Which biaxial strain in the (0001) plane gives Zn3CdHgS5 (R3m) the wanted minimum direct gap

Here is how I found the biaxial strain in the (0001) plane at which Zn3CdHgS5 (R3m) has a minimum direct gap of 0.841 eV, to within 0.004 eV. All runs were done with WC in SIESTA. The settings open to us are -1.6, -0.8, 0, +0.8 and +1.6 %, and no other values can be run.

At 0 %, the first calculation came out at 0.820 eV.

The value was too low. A single run says nothing about the direction, so the second run went to +0.8 %, where the result was 0.834 eV.

The value moved toward the target without reaching it, so the next run was at +1.6 %, further in the same direction, and came out at 0.843 eV.

Since this lies within the tolerance, the search was complete after three runs.

All of the runs described so far are listed below, from first to last.

| strain (%) | minimum direct gap (eV) |
|---|---|
| 0 | 0.820 |
| 0.8 | 0.834 |
| 1.6 | 0.843 |